We calculate the band gap of SnO2 (rutile) with PBE+SOC in VASP at several values of the pressure, and stop when it reaches 1.094 eV within 0.020 eV. We relax the crystal structures with PBEsol before these calculations. We restrict the search to 0, 1.5, 3 and 6 GPa, since the setup allows runs at these settings only.

We start at 0 GPa and get 0.948 eV. Because the first run starts at the end of the available range and falls short of the target, the search continues only on the remaining side. Setting 3 GPa follows and yields 1.106 eV. This is within the tolerance, so the search ends.